Which of 11 crystals of space group P2/m that contain platinum has a net spin moment per atom of 0.985 μB, within 0.050 μB? The candidates are calculated one by one with PBE in GPAW 26.7.0.

Earlier calculations provide the density of states near the Fermi level for each candidate, as given in the following table.

| candidate | DOS within 0.2 eV of the Fermi level (states/eV per atom) |
|---|---|
| Ni2PdPt | 1.5 |
| Ni3Pt | 1.4 |
| Fe2NiPt | 0.9 |
| Fe2CoPt | 1.0 |
| Fe3Co2Pt | 0.7 |
| CoNi2Pt | 1.3 |
| Co4NiPtRu2 | 1.5 |
| Fe2NiPt3 | 0.9 |
| MnFe2Pt3 | 0.6 |
| Co3PtTe4 | 0.8 |
| CoNiPt | 1.2 |

The choice is guided by earlier results for crystals of space group P2/m that contain platinum, in which those with a higher density of states near the Fermi level mostly have a smaller net spin moment per atom.

The first candidate is Fe2CoPt, whose net spin moment per atom comes out as 1.871 μB.

The result lies above the target. Moving to a higher density of states near the Fermi level, the next candidate is Ni2PdPt, at 1.5 states/eV per atom, and it gives 0.538 μB.

A straight line through the last two results puts the target at a density of states near the Fermi level of about 1.3 states/eV per atom. Of those left, CoNi2Pt comes nearest (1.3 states/eV per atom), and it gives 0.875 μB.

A straight line through the last two results puts the target at a density of states near the Fermi level of about 1.2 states/eV per atom. Of the remaining candidates, CoNiPt comes nearest (1.2 states/eV per atom), and it gives 0.952 μB.

The search is complete, since this crystal meets the target, 0.985 μB.